Finding the thickness of a film with (11-20) faces that gives SrGe2 (CdI2 type) a chosen mean nearest-neighbour distance

The task: find the thickness of a film with (11-20) faces at which SrGe2 (CdI2 type) has a mean nearest-neighbour distance of 2.837 Å, within 0.003 Å. We calculate with PET-OMat-S in UPET. The answer has to come from a fixed set of settings, because runs are possible only at 6.3, 8.4, 10.5 and 12.5 Å.

The first run, at 12.5 Å, gives 2.785 Å. Our first choice is the setting at one end of the range, and the result is too low. Only one side is left to search. We continue with 8.4 Å, which gives 2.790 Å.

That brings us closer without reaching the target. We go further, to 6.3 Å, which gives 2.836 Å. With this value inside the tolerance, the search is complete after three runs.